What share of Al replaced by In brings the volume per atom of Al2NiCu (P4/mmm) to 13.620 Å³? We accept anything within 0.200 Å³ and find it with PBE calculations in VASP. Keep in mind that runs are possible only at 0, 25, 50, 75 and 100 %, and at no other setting.

The first run is at 50 %, and it gives 14.631 Å³.

The result is too high, and we need a second point to know which way to move. At 75 % we get 15.598 Å³.

The linear estimate from the last two runs is about 24 %. We take 25 %, the nearest setting we have, which gives 13.664 Å³.

This is close enough to 13.620 Å³, and we can stop after three runs.